Which of 13 crystals of space group P4/mmm has a net spin moment per atom of 0.401 μB, within 0.060 μB? The net spin moment per atom is calculated with PBEsol in Quantum ESPRESSO, one candidate at a time. For each candidate, the density of states near the Fermi level from earlier calculations is:

| candidate | DOS within 0.2 eV of the Fermi level (states/eV per atom) |
|---|---|
| Zr2FePbO6 | 0.39 |
| Sr2VCoO6 | 0.40 |
| MnGa | 0.47 |
| Mn6ZnInC2 | 1.01 |
| FePd3 | 0.78 |
| Fe3Co2Ni | 1.02 |
| CrFe3 | 1.01 |
| HfVCu2O4 | 0.35 |
| ZrTi2PbO6 | 0.53 |
| FeNiO2 | 0.89 |
| TiMnPb2O6 | 0.16 |
| Sr2IrSnO6 | 0.34 |
| FeCo6Pt | 1.10 |

Within crystals of space group P4/mmm, earlier results show density of states near the Fermi level and net spin moment per atom mostly rising together, a higher density of states near the Fermi level with a larger net spin moment per atom. This guides the search.

The search starts with Mn6ZnInC2, which gives 1.022 μB.

Too high. Next is a crystal with a lower density of states near the Fermi level: FePd3, at 0.78 states/eV per atom. It gives 0.988 μB.

This is too high, so the next candidate has a lower density of states near the Fermi level: MnGa, with 0.47 states/eV per atom. It gives 1.218 μB.

The result for MnGa moved away from the target, against the rule of thumb, so density of states near the Fermi level is not all that counts. With the result above the target, the search moved to Sr2IrSnO6, whose density of states near the Fermi level is lower at 0.34 states/eV per atom, and obtained 0.081 μB.

Drawing a straight line through the two most recent results points to a density of states near the Fermi level of roughly 0.38 states/eV per atom. Among the candidates left, Zr2FePbO6 lies closest, at 0.39 states/eV per atom, and its calculation returned 0.400 μB.

The result is within the tolerance. This crystal is the one sought, found after five runs.